Here is a search problem. For HgTe (wurtzite), at which thickness of a film with (10-10) faces does the ionisation energy come to 4.884 eV within 0.008 eV? The runs use PBEsol in GPAW 26.7.0. Only the settings 4, 8, 12 and 15.9 Å are open to us, so we work with these.

The first run, at 15.9 Å, gives 4.862 eV. We began at one end of the range and got a value below the target. The search can only continue in one direction now. Trying 8 Å gives 4.913 eV.

Now the target is bracketed by 8 Å and 15.9 Å. We pick 12 Å, between the two, and get 4.883 eV. We are within the tolerance now, and the search stops.